This section seeks the share of Rb replaced by K that brings the lattice parameter c of Rb3Au3Sb2 (R-3m) to 21.5673 Å within 0.0200 Å, using a series of PET-MAD-S 1.6 calculations in UPET. The set of settings at which calculations were possible is limited to 0, 33.3, 66.7 and 100 %.

At 0 %, the initial run yields 21.9044 Å. A value that is too high at an extreme setting leaves only one direction open. Accordingly, 33.3 % was examined next, and it gave 21.8185 Å. The value approached the target without reaching it, so the setting is taken further, to 66.7 %, where the result is 21.6746 Å. A straight line through the last two results reaches the target at about 92 %. The nearest available setting is 100 %, which gives 21.5793 Å. With this result inside the tolerance, the search is complete after four runs.

The following table gathers the runs described in this section, listed in the order in which they were performed.

| share replaced (%) | c (Å) |
|---|---|
| 0 | 21.9044 |
| 33.3 | 21.8185 |
| 66.7 | 21.6746 |
| 100 | 21.5793 |